I sought the biaxial strain in the (001) plane at which the volume per atom of ZrN (rock salt) reaches 11.23 Å³ within 0.06 Å³, using PBEsol calculations in VASP. Calculations can be carried out only at the following settings: -3, -1.5, 0, +1.5 and +3 %.

I began at 0 % and obtained 11.81 Å³.

It is known that stretching a crystal usually gives it more volume. As my value so far was too high, I moved to -1.5 %, where the calculation gave 11.53 Å³.

A linear estimate from the last two runs places the target near -3.1 %. I therefore ran at -3 %, the closest setting available, and obtained 11.25 Å³.

With this value inside the tolerance, I stopped the search after three runs in total.